## Search over biaxial strain in the (110) plane for a given volume per atom of WMoO6 (P4mm)

The aim of this series of runs is to find the biaxial strain in the (110) plane at which the volume per atom of WMoO6 (P4mm) reaches 13.940 Å³, within 0.050 Å³. Each run is a WC calculation in SIESTA 5.4.2. Because runs are possible only at -1.2, 0, +1.2 and +2.4 %, any setting outside this list lies beyond what the data set can address.

Starting at +1.2 %, the value obtained is 14.248 Å³. The result up to here was too high. Given that stretching a crystal usually gives it more volume, the appropriate next setting was 0 %, and it gave 13.938 Å³. This is within the tolerance of the target, so the search ended here after two runs. If the runs are interpolated, exactly 13.940 Å³ is expected at about +0.01 %.